At what biaxial strain in the (001) plane does the volume per atom of MnFeNi2P2 (Pmn2_1) come to 11.30 Å³, within 0.02 Å³? This is settled by calculations with UPET 0.3.1 using PET-OMat-S. In practice this question can only be addressed at -1, 0, +1 and +2 %, since these are the only settings at which runs are possible.

The first run, at 0 %, gives 11.15 Å³.

The result so far was too low, and since stretching a crystal usually gives it more volume, the next run used +1 %, which gave 11.29 Å³. This value is within the tolerance of the target, so no further runs were needed, and the search was complete after two runs.